We want to find which of 11 crystals of space group C2/m has a maximum zone-centre phonon frequency without LO shift of 774 cm⁻¹, within 20 cm⁻¹. We calculate the maximum zone-centre phonon frequency without LO shift for one candidate at a time with PBEsol in VASP.

Each candidate's mean nearest-neighbour distance is known from earlier calculations. The values are as follows.

```
candidate,mean nearest-neighbour distance (Å)
Sc3BiN4,2.22
Ga2O3,1.87
Ba2Bi2Se3O2,2.49
Li4AgF5,2.00
Ca2TaBiO6,2.09
AgAu6,2.86
InAg7Se4,2.58
Sr2TaBiO6,2.13
Ba2TaBiO6,2.17
Li2ZnGeO4,1.97
VMoSi4,2.56
```

Earlier results show a trend for crystals of space group C2/m. When their mean nearest-neighbour distance is larger, their maximum zone-centre phonon frequency without LO shift is mostly lower, so I let this guide the choice.

1. For the first candidate, Ba2Bi2Se3O2, we obtain 526 cm⁻¹.
2. Since the last value is too low, the next candidate is Sr2TaBiO6, with a smaller mean nearest-neighbour distance of 2.13 Å. We obtain 755 cm⁻¹.

The search stops here, after two runs, because this crystal meets the target closely enough.